Search over strain along [100] under uniaxial stress for the minimum direct gap of Al2Ga4As3P3 (Pm)

Target for Al2Ga4As3P3 (Pm): minimum direct gap of 0.956 eV, tolerance 0.010 eV. The setting varied is strain along [100] under uniaxial stress. Calculations use PBEsol in VASP. Only 0, +1.2, +2.4 and +3.6 % are open for calculation.

Run 1: 0 %, result 1.214 eV. Run one sat at the edge of the available settings and came out too high. With one side left to search, +2.4 % is next. Result: 1.061 eV.

The last two runs put the target at about +4.0 % on a straight line. The closest setting, +3.6 %, gives 0.962 eV. Close enough to the target of 0.956 eV. Search finished.

For reference, the full sequence of runs is collected in the following table.

| strain (%) | minimum direct gap (eV) |
|---|---|
| 0 | 1.214 |
| 2.4 | 1.061 |
| 3.6 | 0.962 |